**Finding the biaxial strain in the (0001) plane at which ZnSnO3 (R32) reaches a set effective hole mass**

The task is to find the biaxial strain in the (0001) plane at which ZnSnO3 (R32) has an effective hole mass of 1.641 mₑ, within 0.020 mₑ. The runs use LDA in CP2K. The crystal structures were relaxed beforehand with another method, PBE. Only the following settings are available: -3.6, -2.4, -1.2 and 0 %.

To begin, 0 % is tried, giving 1.780 mₑ. At the outermost setting the value was already too high. The remaining settings therefore all lie on one side, and -1.2 % comes next, giving 1.644 mₑ. That result is close enough to the target of 1.641 mₑ, and the search stops after two runs.